Runs with SCAN in VASP 6.6.1 determine at which biaxial strain in the (001) plane the minimum direct gap of Cd3HgTe2Se2 (Pmm2) comes to 0.288 eV, within 0.005 eV. Before the calculations, each structure was relaxed with LDA. The available settings are limited to -3, -2, -1 and 0 %.

A first run at 0 % gives 0.355 eV. With the value of the first run too high at the extreme setting, the search can proceed in one direction only. It continues with −1 %, giving 0.322 eV. By linear estimate from the last two runs, the target lies at about −2.0 %. The run at −2 %, the nearest setting available, gives 0.289 eV. The result meets the target of 0.288 eV within tolerance, so the search stops here, after three runs.